Screening crystals of four elements for a target effective hole mass

This search covers 10 crystals of four elements. The aim is an effective hole mass of 1.827 mₑ, within 0.050 mₑ, calculated with LDA in GPAW, one crystal after another.

Earlier calculations give the band gap for each candidate, listed in the table below.

```
candidate           band gap (eV)
Ca2ScTaO6 (P4/mmm)            1.9
TaAlSi2O8 (I-4m2)             3.9
TiSnPb2O6 (Pmm2)              2.4
Al4GeSb2Se (I-42m)            0.7
BaCuTeF (P4/nmm)              0.8
BeGaAgS3 (P-1)                1.8
Mg8Te2Se3S3 (P3m1)            1.3
Al2In3BAs6 (Cm)               0.3
Ga3InSeS3 (P3m1)              1.1
YSc3InN5 (Cm)                 0.7
```

For crystals of four elements, earlier results link a larger band gap to a larger effective hole mass in most cases. That guides which candidate comes next.

First candidate: TiSnPb2O6. Its effective hole mass comes out at 0.533 mₑ.

We need a higher value and turn to TaAlSi2O8, with a larger band gap of 3.9 eV. It returns 1.839 mₑ.

The result meets the target of 1.827 mₑ, so this crystal is the answer.